**Finding the thickness of a film with (001) faces that gives CuF2 (P2_1/c) a chosen work function**

Let's find the thickness of a film with (001) faces at which the work function of CuF2 (P2_1/c) hits 7.432 eV, within 0.008 eV. We use GPAW with PBE for each run. The settings we can run are 4.7, 7, 9.4 and 11.7 Å, and those are the only ones available to us.

First we try 7 Å. The result is 7.271 eV. Too low so far, and one run doesn't tell us the direction. We try 11.7 Å next and get 7.267 eV. The last step took us further from the target, so we switch sides and run at 4.7 Å. The result is 7.427 eV. This is close enough to 7.432 eV, and we can stop after three runs.